### Matching a wanted maximum zone-centre phonon frequency without LO shift within crystals of four elements

The aim is to find, among 10 crystals of four elements, one whose maximum zone-centre phonon frequency without LO shift comes to 374.6 cm⁻¹, within 20.0 cm⁻¹. I ran SevenNet-l3i5 in SevenNet for one candidate at a time. From earlier calculations I already have the mean nearest-neighbour distance of every candidate. They are listed here:

| candidate | structure | mean nearest-neighbour distance (Å) |
|---|---|---|
| ScAlIn2N4 | Cm | 2.013 |
| AlGa4InSb6 | P3m1 | 2.709 |
| MnCo2WP2 | Pmn2_1 | 2.275 |
| Co3PtSi3Ge | R3 | 2.366 |
| Ga6Sb3As2P | P31m | 2.488 |
| ZrTiZn2O6 | R3 | 1.983 |
| SiGePb2O8 | Pmmm | 1.910 |
| CdPbSeS | P4/mmm | 2.907 |
| TaGeSnC | P3m1 | 2.241 |
| Mg3ZnSi2O8 | Pmc2_1 | 1.773 |

Among crystals of four elements, the earlier calculations mostly pair a larger mean nearest-neighbour distance with a lower maximum zone-centre phonon frequency without LO shift. I applied this rule only to crystals of four elements when choosing the next candidate. I calculated TaGeSnC first. The result was 581.5 cm⁻¹. Too high. I picked Ga6Sb3As2P next, with a larger mean nearest-neighbour distance of 2.488 Å, and obtained 319.4 cm⁻¹. The last two results place the target at a mean nearest-neighbour distance of about 2.436 Å on a straight line. Nearest among the remaining crystals is Co3PtSi3Ge (2.366 Å), which gave 378.1 cm⁻¹. That matches the target of 374.6 cm⁻¹ within the tolerance, which makes this crystal the one sought. The search took three runs.